This search determined the pressure at which the volume per atom of MgHgPb3Te5 (R3m) equalled 32.03 Å³ within 0.20 Å³, using revPBE in SIESTA. Only the settings 0, 2, 4 and 6 GPa were open to calculation.

The run at 0 GPa came first and gave 33.45 Å³. The result up to this point was too high. Because pressure lowers the volume per atom, the setting was changed to 4 GPa. This gave 30.77 Å³. A straight line through the last two runs reached the target at about 2.1 GPa. The nearest available setting, 2 GPa, gave 31.94 Å³. This met the tolerance, and the search stopped after three runs.

The runs described above are listed below in the order in which they were made.

```json
[
  {"pressure (GPa)": 0, "volume per atom (Å³)": 33.45},
  {"pressure (GPa)": 4, "volume per atom (Å³)": 30.77},
  {"pressure (GPa)": 2, "volume per atom (Å³)": 31.94}
]
```